Using rev-vdW-DF2 in VASP, I calculate the maximum atomic spin moment of 10 sheets that contain titanium one at a time until one gives 1.46 μB within 0.10 μB.

I list below the mean nearest-neighbour distance of each candidate, as known from earlier calculations.

```
candidate          form  mean nearest-neighbour distance (Å)
TiMnI6     single layer                               2.7698
TiCrCl6        2 layers                               2.3689
TiNiBr2O2  single layer                               2.1436
TiCrTe4    single layer                               2.7125
TiNiCl6    single layer                               2.3546
TiMnS2Br2      2 layers                               2.4623
TiMnSe3        2 layers                               2.5357
TiCrS4         2 layers                               2.3549
TiFeCl6    single layer                               2.3737
TiCl3          2 layers                               2.4129
```

My choice was guided by earlier results for sheets that contain titanium. In these, a larger mean nearest-neighbour distance mostly comes with a larger maximum atomic spin moment.

1. Starting with TiCrCl6, I obtain a maximum atomic spin moment of 2.99 μB.
2. The result is too high. I move to a smaller mean nearest-neighbour distance and try TiNiBr2O2 (2.1436 Å), which gives 1.42 μB.

This is the crystal I was looking for.